### Selecting a crystal with a set longitudinal speed of sound from crystals that contain niobium

The search covers 15 crystals that contain niobium and looks for a longitudinal speed of sound of 6.324 km/s within 0.100 km/s. Each candidate is calculated in turn with SevenNet-0 in SevenNet 0.13.0.

Known mean atomic mass for all candidates:

```
candidate            mean atomic mass (u)
TiNbO4 (Imm2)                          34
HfTa2NbO8 (Pmmm)                       63
Hf2TiNbO8 (P1)                         52
Hf2NbGeO8 (C2/m)                       54
K2NbBiO6 (P4/mmm)                      48
TaNbCo6 (P4/mmm)                       78
ZrTi2NbO8 (Imm2)                       34
Nb6GaPb (Pm-3)                        104
Nb2GeO6 (P-3m1)                        39
Hf2Ti2NbC2N3 (Imm2)                    61
TaNbW4 (F-43m)                        168
Nb2PbS (Imm2)                         106
TiNbCo4 (F-43m)                        63
Nb2VSnO8 (Imm2)                        40
Sr2NbRuO6 (P4/mmm)                     47
```

Within crystals that contain niobium, candidates with a higher mean atomic mass have mostly shown a lower longitudinal speed of sound in earlier results, which directs the selection.

TaNbCo6 comes first and gives 5.349 km/s.

This is too low, so the next candidate has a lower mean atomic mass: Nb2VSnO8, with 40 u. It gives 6.393 km/s.

This crystal is the match, found after two runs.